Using PET-OMat-S in UPET, we search for the share of Ru replaced by Os at which the lattice parameter a of RuP2 (Pnnm) equals 5.1074 Å within 0.0010 Å. Calculations can be run at 0, 25, 50, 75 and 100 % and at no other settings.

At 25 %, the first run gives 5.1098 Å. The value is too high, but a single run cannot tell which way to move. At 75 % we get 5.1200 Å. That step increased the distance to the target. The next run, at 0 % on the other side, gives 5.1072 Å. 5.1072 Å at 0 % meets the target of 5.1074 Å. Total: three runs. Between the runs, linear interpolation places exactly 5.1074 Å at about 1.9 %.